The aim here is to find the biaxial strain in the (001) plane that gives Zr2HfTiO8 (Cmm2) a minimum direct gap of 2.789 eV, within 0.008 eV. I ran the calculations with PBEsol in VASP. Runs can be done at -4.5, -3, -1.5 and 0 % and at no other setting.

I began with a run at 0 % and got 2.632 eV. Starting from the extreme setting gave a result below the target, so there was only one direction left to go. I moved to -3 %, and the result was 2.734 eV. Drawing a straight line through the last two results, I expected the target near -4.6 %. The closest setting I could use was -4.5 %, which gave 2.784 eV. Since this lies within the tolerance, no further runs were needed. The search took three runs in total.

The runs described above appear in the table below, earliest first.

```
strain (%)  minimum direct gap (eV)
0                             2.632
-3                            2.734
-4.5                          2.784
```